This search goes through 16 crystals of three elements to find one whose maximum zone-centre phonon frequency without LO shift is 154.71 cm⁻¹, within 20.00 cm⁻¹. Candidates are run one at a time with PET-OMat-S in UPET 0.3.1.

To guide the choice, here is the mean atomic mass of every candidate, known before the search.

```
candidate	structure	mean atomic mass (u)
NaCuCl2	P4/mmm	39.4
Ru4Si3Ge	Pm	70.1
BaAl2In2	Imm2	84.2
SrAs2C	R-3m	62.4
LuNbC2	R-3m	73.0
AlCoCu2	Immm	53.3
TaRuO4	Cmmm	57.7
Re2SiGe	P2_1	118.3
AlCuAg2	I-4m2	76.6
NiAg2Sn	P4/nmm	98.3
YAl8Ru4	I4/mmm	54.5
CuAu3Sn4	P2/m	141.2
Ge3SnTe4	R-3m	105.9
Ca3SbAs	Pm-3m	63.4
AlMo4Se8	F-43m	80.2
Co3NiPt4	Im-3m	127.0
```

The search is guided by a trend seen in earlier results for crystals of three elements. Those with a higher mean atomic mass mostly have a lower maximum zone-centre phonon frequency without LO shift.

We start with NaCuCl2, which gives 264.37 cm⁻¹. Since the value is too high, we pick YAl8Ru4, whose mean atomic mass is higher at 54.5 u. The calculation gives 403.80 cm⁻¹. The result for YAl8Ru4 does not follow the rule of thumb and moves away from the target. We keep in mind that the mean atomic mass is not the only factor and go on. Since the value is too high, we pick BaAl2In2, whose mean atomic mass is higher at 84.2 u. The calculation gives 260.38 cm⁻¹. Fitting a straight line to the last two results places the target at a mean atomic mass of about 106.1 u. Ge3SnTe4, at 105.9 u, is the closest of those left, and its result is 157.70 cm⁻¹. This is the crystal the search was looking for.